Out of 11 crystals with the rock-salt structure, which has a refractive index of 1.679, within 0.030? I computed candidates one after another with PBE in Quantum ESPRESSO 7.5. Each candidate's minimum direct gap, from earlier calculations:

```
candidate  minimum direct gap (eV)
BaSe                          2.20
AgI                           2.28
LiCl                          6.26
NaF                           6.02
LiI                           4.26
RbCl                          4.85
KBr                           4.34
NaBr                          4.06
LiF                           8.91
LiBr                          4.92
NaI                           3.57
```

Earlier results for crystals with the rock-salt structure show that a larger minimum direct gap mostly goes with a lower refractive index, which guides the choice here.

First up: NaF, giving 1.364. Fell short. Next, KBr, whose minimum direct gap is smaller at 4.34 eV, gives 1.584. A straight line through the last two results puts the target at a minimum direct gap of about 3.61 eV. Closest among those left is NaI (3.57 eV), which gives 1.825. By a linear estimate the target needs a minimum direct gap of about 4.04 eV. I ran NaBr (4.06 eV), the nearest remaining, and got 1.683. It matches 1.679, which ends the search after four runs.